The target is an in-plane stress of 3.276 GPa for Si5PbC6 (P3m1), within 0.800 GPa. The setting to vary is biaxial strain in the (10-10) plane. Each run uses PBEsol in VASP 6.6.1. The settings at which a calculation may be performed are restricted to -1.6, -0.8, +0.8 and +1.6 %.

Start at +1.6 %. The result is 7.045 GPa. So far the result was too high. It is known that more stretching needs more tensile stress. That pointed to -0.8 % as the next setting. The run gave -3.918 GPa.

Draw a straight line through the last two results. It meets the target near +0.77 %. The closest setting is +0.8 %, which gives 3.609 GPa. This result is within the tolerance. In total the search used three runs.